### Search over biaxial strain in the (001) plane for a given density of W18O49 (P2/m)

The question addressed here is at which biaxial strain in the (001) plane the density of W18O49 (P2/m) comes to 7.559 g/cm³, allowing a deviation of 0.010 g/cm³. Calculations with PBEsol, run in the unnamed code, are used to answer it. Because runs are possible only at -0.75, 0, +0.75 and +1.5 %, any setting outside this list lies beyond what the data set can address.

A first calculation at 0 % returns 7.710 g/cm³. The value so far was too high, and since stretching a crystal usually lowers its density, the search moved to +1.5 %, which gave 7.560 g/cm³. This is within the tolerance of the target, so the search ended here after two runs.